# Searching crystals that contain silicon for a target effective electron mass

Among 11 crystals that contain silicon, we look for an effective electron mass of 0.20 mₑ, with a tolerance of 0.01 mₑ. The effective electron mass is calculated with r2SCAN in VASP, one crystal after another. For each candidate the band gap is already known from earlier calculations:

```
candidate     structure  band gap (eV)
Si3CO8               P3            6.3
TiSi2SnO8          P3m1            4.2
K2La2Si3O10      I4/mmm            3.3
ZrSiPb2O6          Amm2            2.8
HfSi2SnO8          Imm2            3.7
Si3SnO8            Immm            4.5
HgSiO3              R32            0.6
Si6Ge3Sn3N16         P1            3.1
SiGeSnO6             P2            3.6
CsRbSiI5Br         Imm2            0.6
SiGeO4             Pnc2            4.2
```

Earlier results for crystals that contain silicon show that those with a larger band gap mostly have a larger effective electron mass. This guides the choice of candidates. Our first choice is Si6Ge3Sn3N16, with a result of 0.34 mₑ. Too high, so we pick a smaller band gap. For ZrSiPb2O6, with 2.8 eV, we get 0.32 mₑ. Since the value is too high, we move to HgSiO3, which has a smaller band gap (0.6 eV). The result is 0.20 mₑ. The search ends here, since this crystal is the one sought.